Calculations with optB88-vdW in VASP were run for IrSn2 (fluorite) to find the pressure giving a mean nearest-neighbour distance of 2.7735 Å, within 0.0020 Å. The available settings were 0, 1, 2 and 4 GPa, and no runs were made at other values.

The search began with a run at 0 GPa and a result of 2.7905 Å. Because pressure usually brings the atoms closer together, a value that was too high pointed towards 2 GPa. The run at 2 GPa gave 2.7742 Å. This was within the tolerance, and the search ended there.